# Finding the thickness of a film with (10-10) faces that gives PdPt2Sn6 (P-3m1) a target work function

At which thickness of a film with (10-10) faces does the work function of PdPt2Sn6 (P-3m1) come to 4.620 eV, within 0.002 eV? To answer this, LDA calculations are run in VASP 6.6.1 at several settings. Before these calculations, the structures had been relaxed with a different method, PBEsol. The set of settings for which runs can be carried out is fixed to 3.9, 7.9, 11.8 and 15.7 Å.

A first run is made at 15.7 Å. It gives 4.603 eV.

Because the first run was made at an extreme setting and came out too low, every remaining choice lies on one side of it. The workflow therefore moves to 11.8 Å, and this run returns 4.619 eV.

This result is within the tolerance, so the search ends here.